The task: find, among 13 crystals that contain silicon, a crystal whose effective hole mass is 0.4 mₑ within 0.1 mₑ. We run PBEsol in Quantum ESPRESSO 7.5, one candidate at a time. Here is the minimum direct gap of each candidate, as found in earlier calculations.

| candidate | minimum direct gap (eV) |
|---|---|
| Mg3ZnSi4P8 (P1) | 1.532 |
| HfPtSi (half-Heusler) | 2.141 |
| Hf2SiPbO8 (I-4m2) | 2.208 |
| HfSiGe4N8 (R3m) | 1.908 |
| ZrHfSi2O8 (Amm2) | 3.126 |
| SnSiO4 (Pnc2) | 2.508 |
| TiSi3C4 (R3m) | 1.541 |
| Si9Ge (I-4) | 1.128 |
| Si3Ge3N8 (Cc) | 3.389 |
| SnSiO4 (I4_1/amd) | 2.262 |
| Mg3ZnSi4As8 (P1) | 1.052 |
| SiGeO4 (C222_1) | 4.366 |
| Zn2SiGeN4 (Pc) | 2.609 |

For crystals that contain silicon, earlier results point to a pattern: when the minimum direct gap is larger, the effective hole mass is mostly larger as well. We choose candidates with that in mind. For TiSi3C4, the first candidate, the effective hole mass is 0.7 mₑ. That is too high, so the next pick has a smaller minimum direct gap: Si9Ge, at 1.128 eV. It gives 0.2 mₑ. A linear estimate through the last two points suggests a minimum direct gap near 1.293 eV. Mg3ZnSi4P8, with 1.532 eV, is the nearest candidate left, and it gives 0.4 mₑ. This is the crystal we were after, found after three runs.